The question was at which biaxial strain in the (010) plane NbVW2S8 (Pmm2) would have a strain normal to the plane of 0.21 %, to within 0.04 %. Calculations with PBE+D3(BJ) in VASP were used to answer it. Runs were possible only at the settings -1.5, -0.75, +0.75 and +1.5 %, so the calculations were limited to these values.

The first setting tried was +1.5 %, and the result was -0.46 %.

At this point the value was too low. From physics, a crystal that is stretched in a plane usually gets thinner across it. Following this, +0.75 % was run next and gave -0.20 %.

A linear estimate based on the last two runs gave about -0.43 %. The run at the nearest available setting, -0.75 %, gave 0.18 %.

This result was close enough to the target of 0.21 %, and the search was stopped after three runs.